Suppose we want the lattice parameter c of WMoO6 (Cmmm) to be 7.4889 Å, within 0.0070 Å. At which pressure does this happen? We find out through calculations with PBEsol, run in Quantum ESPRESSO. Only 0, 5, 10 and 15 GPa are available as settings for the runs, and any answer must be chosen from among them.

Our first calculation, at 0 GPa, yields 7.5956 Å. Since the result so far is too high and since pressure usually shortens the lattice parameters, the sensible next step is 5 GPa. Running it gives 7.5414 Å. If we draw a straight line through the two most recent results, it meets the target near 9.8 GPa. We therefore run at 10 GPa, the closest available setting, and get 7.4926 Å. That result is close enough to the target, 7.4889 Å, and the search ends after three runs.

It helps to see the runs side by side, so the table that follows collects them in the order we ran them.

```json
[
  {"pressure (GPa)": 0, "c (Å)": 7.5956},
  {"pressure (GPa)": 5, "c (Å)": 7.5414},
  {"pressure (GPa)": 10, "c (Å)": 7.4926}
]
```